### Searching crystals that contain indium for a given c-axis phonon-limited resistivity at 300 K

Which of 14 crystals that contain indium has a c-axis phonon-limited resistivity at 300 K of 13.0 μΩ cm? A deviation of up to 1.0 μΩ cm is accepted. The c-axis phonon-limited resistivity at 300 K is computed with PBEsol in the unnamed code, for one crystal after another. The following table lists the Drude plasma energy of each candidate. These values come from earlier calculations.

```json
[
  {"candidate": "InCu2 (P4/nmm)", "Drude plasma energy (eV)": 9.29},
  {"candidate": "Hf2InC (R3m)", "Drude plasma energy (eV)": 3.91},
  {"candidate": "In3Pd2 (P-3m1)", "Drude plasma energy (eV)": 5.67},
  {"candidate": "InPd2Sb (P-6m2)", "Drude plasma energy (eV)": 6.52},
  {"candidate": "InAg5 (R32)", "Drude plasma energy (eV)": 7.40},
  {"candidate": "InAgAuSb (P3m1)", "Drude plasma energy (eV)": 6.39},
  {"candidate": "Nb3In (P4/mmm)", "Drude plasma energy (eV)": 4.01},
  {"candidate": "In2Au2SnSb (P-4m2)", "Drude plasma energy (eV)": 6.01},
  {"candidate": "In2Ni3Ag (P-6m2)", "Drude plasma energy (eV)": 4.11},
  {"candidate": "InCu2Sn (P-6m2)", "Drude plasma energy (eV)": 7.88},
  {"candidate": "In3NiPd (P3m1)", "Drude plasma energy (eV)": 5.34},
  {"candidate": "InAu2Sb (P-6m2)", "Drude plasma energy (eV)": 6.42},
  {"candidate": "InAuPtSn (P3m1)", "Drude plasma energy (eV)": 7.04},
  {"candidate": "InAuPd2 (P-3m1)", "Drude plasma energy (eV)": 5.94}
]
```

Among crystals that contain indium, a higher Drude plasma energy mostly goes with a lower c-axis phonon-limited resistivity at 300 K. The search uses this to choose the next candidate.

1. The first calculation is for InAuPd2. The c-axis phonon-limited resistivity at 300 K is 8.4 μΩ cm.
2. The result lies below the target. The search moves to a lower Drude plasma energy. The next candidate is In3Pd2, with 5.67 eV. It yields 12.4 μΩ cm.

The target of 13.0 μΩ cm is met by this crystal. The search stops after two runs.